The task is to identify which of 12 crystals of three elements reaches a shear modulus of 55.02 GPa within 4.00 GPa. Calculations with LDA in CP2K treat one candidate at a time.

The table below lists the mean nearest-neighbour distance of every candidate, taken from earlier calculations.

```
candidate         mean nearest-neighbour distance (Å)
CdSnSb2 (I-42d)                                  2.78
Ca3ZnO4 (R-3m)                                   2.28
Sc2SeO2 (I4/mmm)                                 2.25
Hg3PbSe4 (P-43m)                                 2.68
Ti2CN (P4/mmm)                                   2.10
SiSnC (C2/m)                                     1.88
ZnCd2Te3 (Imm2)                                  2.67
Sc3InB (Pm-3m)                                   2.48
Ge5Sn2C (R3m)                                    2.31
AlBP2 (R3m)                                      2.06
Cd2SeS (R-3m)                                    2.73
ZnCo3C (Pm-3m)                                   1.98
```

Within crystals of three elements, earlier results link a larger mean nearest-neighbour distance to a smaller value of shear modulus in most cases. The candidates are chosen accordingly.

The search starts with ZnCd2Te3, whose shear modulus comes out as 18.19 GPa. This result is too low, so the next candidate has a smaller mean nearest-neighbour distance: Sc3InB, with 2.48 Å. It gives 56.84 GPa. This crystal fulfils the condition, which concludes the search.